This section finds the share of Ti replaced by Hf giving TiC (rock salt) a volume per atom of 10.2 Å³, within 0.1 Å³, using PBEsol calculations in VASP 6.6.1. Runs exist for 0, 25, 50, 75 and 100 % only. Other settings are not covered.

Run 1: 75 %, result 11.7 Å³.

The value is above the target, and the direction of change is not yet known. A second run at 50 % gives 11.2 Å³.

The previous step was too small. Going further, to 25 %, gives 10.6 Å³.

A straight line through the last two runs reaches the target at about 8 %. The nearest available setting is 0 %, which gives 9.9 Å³.

The target 10.2 Å³ is bracketed but not met. The results for 0 % and 25 %, two neighbouring settings, both miss the tolerance. 0 % is the closer of the two, with 9.9 Å³. A linear fit through both results meets 10.2 Å³ at about 11 %.